Suppose we want a crystal with a maximum zone-centre phonon frequency without LO shift of 766.9 cm⁻¹, give or take 20.0 cm⁻¹, among 10 crystals of space group I4/mcm. We calculate the maximum zone-centre phonon frequency without LO shift of the candidates one by one with PBE, using the unnamed code. The table below lists the volume per atom for each candidate, taken from earlier calculations.

```
candidate  volume per atom (Å³)
ZnPbTe2                    29.0
KSn2Cl5                    29.7
ZnPbSe2                    24.2
ZnPbS2                     21.5
MnGe2                      14.8
BePbS2                     19.6
LaScO3                     13.4
YScO3                      12.6
SrZrO3                     14.2
AlInO3                     10.3
```

A useful guide here comes from earlier results for crystals of space group I4/mcm. In these, a larger volume per atom is mostly found together with a lower maximum zone-centre phonon frequency without LO shift, and we chose candidates accordingly.

1. First we calculate ZnPbTe2, which gives 176.4 cm⁻¹.
2. We need to bring the value up, so the next crystal should have a smaller volume per atom. We pick SrZrO3 (14.2 Å³) and get 775.5 cm⁻¹.

This is the crystal we were looking for, so the search ends here after two runs.